Which of 9 crystals that contain lithium reaches a maximum zone-centre phonon frequency without LO shift of 843.88 cm⁻¹, within 20.00 cm⁻¹? To answer this, the maximum zone-centre phonon frequency without LO shift is computed with PBE in the unnamed plane-wave code for one candidate at a time.

The table below lists the bulk modulus of each candidate, as known from earlier calculations.

| candidate | bulk modulus (GPa) |
|---|---|
| LiGe2BiO6 (P4/mmm) | 172.3 |
| Li2CdGeSe4 (I-42m) | 33.5 |
| LiAgH2 (Pmn2_1) | 44.0 |
| LiTaO3 (R3c) | 120.5 |
| Li2BiAsF12 (P-1) | 12.8 |
| Li2TiAl (Heusler) | 58.6 |
| LiAg3O2 (R-3m) | 65.5 |
| Li2TaAsO6 (R3) | 149.9 |
| Li3PSe2S2 (Fmm2) | 18.0 |

Earlier results for crystals that contain lithium indicate that a higher bulk modulus mostly goes with a higher maximum zone-centre phonon frequency without LO shift, and the workflow uses this to choose among the candidates.

Starting the search, Li2TiAl is calculated first and gives 461.21 cm⁻¹.

With the last result too low, Li2TaAsO6 is chosen next for its higher bulk modulus of 149.9 GPa. Its calculation gives 832.81 cm⁻¹.

Since the result lies within the tolerance around the target of 843.88 cm⁻¹, this crystal is the one sought, and the search is complete.